The lattice thermal conductivity at 300 K of 11 crystals of space group R3m that contain germanium is to be calculated with PBEsol in the unnamed code, one candidate at a time, until one meets 58 W/(m K) within 1 W/(m K). The mean atomic mass is already known for every candidate and is listed in the table below.

```
candidate  mean atomic mass (u)
Ge11Pb3                  101.47
CuGeAsSe                  72.52
Si7Ge                     33.65
CuGeAsTe                  84.67
Si3Ge11                   63.08
Si3Ge4Sn                  61.69
HfGe2N4                   54.25
Ge11Sn3                   82.50
Si3Ge5                    55.93
Ge2SiN4                   32.77
Ge5Sn3                    89.91
```

Previous results for crystals of space group R3m that contain germanium suggest that their lattice thermal conductivity at 300 K mostly falls as the mean atomic mass rises, being lower where the mean atomic mass is higher. This relation guided which candidates were tried. The first calculation, for CuGeAsTe, yields 11 W/(m K). This is too low, so a crystal with a lower mean atomic mass comes next: Si7Ge, whose mean atomic mass is 33.65 u. It gives 58 W/(m K). Its value matches the target of 58 W/(m K) within the tolerance, so this crystal is the one the search was looking for.